The task is to find the biaxial strain in the (100) plane that brings the maximum atomic spin moment of MnCo2WP2 (Pmn2_1) to 2.652 μB, within 0.010 μB. Each run is a calculation with PBEsol in VASP. Runs are possible at 0, +1, +2 and +3 %, and at no other setting.

The first setting is +1 %. It gives 2.721 μB. So far the value is too high. To learn which way to go, we calculate at 0 % as well. This gives 2.648 μB. The result is close enough to 2.652 μB. The search is complete after two runs. By interpolation, the setting for exactly 2.652 μB is about +0.05 %.